We run MACE with MACE-MPA-0 on GaInN2 (P3m1) and change the biaxial strain in the (0001) plane until the in-plane stress lands on -3.246 GPa, within 0.600 GPa. The settings we can actually compute are -2.4, -1.2, +1.2 and +2.4 %, and that is the full list.

Our first try is at +1.2 %, and it comes out at 2.754 GPa.

Right now we are too high. Here the physics helps: more stretching needs more tensile stress. That points us to -1.2 %, which gives -2.981 GPa. We are within the tolerance now, so we can stop. In total it takes two runs.